**A crystal with a set minimum direct gap among crystals of space group R3m**

Which of 8 crystals of space group R3m has a minimum direct gap of 1.092 eV, within 0.040 eV? The minimum direct gap is calculated for one candidate at a time, with PBEsol in SIESTA. Geometry relaxation was done separately, using r2SCAN.

The mean atomic mass is already known for every candidate:

```
candidate   mean atomic mass (u)
Si7Ge                       33.7
AlGa3P4                     45.0
Sc2GaIn2N5                  45.9
Al3Ga4Sb7                   86.6
Cs4CdAsP                   107.1
B2PN                        16.7
GaInP2                      61.6
Zn4HgTe5                   110.0
```

Known trend for crystals of space group R3m: as mean atomic mass rises, minimum direct gap mostly falls. The choice of candidates follows this.

The first candidate is Al3Ga4Sb7. Its minimum direct gap comes out as 0.380 eV.

Too low. So the next pick has a lower mean atomic mass. AlGa3P4, with 45.0 u, gives 1.755 eV.

Linear estimate: mean atomic mass about 65.1 u. Closest left: GaInP2, at 61.6 u. Value: 0.728 eV.

A straight line through the last two results puts the target at a mean atomic mass of about 55.7 u. Sc2GaIn2N5 comes nearest among those left, at 45.9 u. It gives 1.357 eV.

Search ended without a match. From the results so far and the search rule, the wanted crystal should have a mean atomic mass between 45.9 u and 61.6 u. No untried candidate has a mean atomic mass in that range. Closest result: Sc2GaIn2N5, at 1.357 eV.